The task is to find out at which biaxial strain in the (10-10) plane the mean nearest-neighbour distance of SiC (P3m1) equals 1.8982 Å, within 0.0010 Å, using calculations with PBE in VASP 6.6.1. Only the settings -1.5, -0.75, 0, +0.75 and +1.5 % can be used for the runs, so we have to pick from this list.

The first run, at 0 %, gives 1.8951 Å. So far the value is too low. Here some physics helps: stretching a crystal usually moves its atoms apart. Following that, we try +1.5 % and get 1.9001 Å.

The linear estimate from the last two runs is about +0.93 %. The closest setting we can use is +0.75 %, which gives 1.8977 Å. Good, that lies within the tolerance of the target value. The search ends here.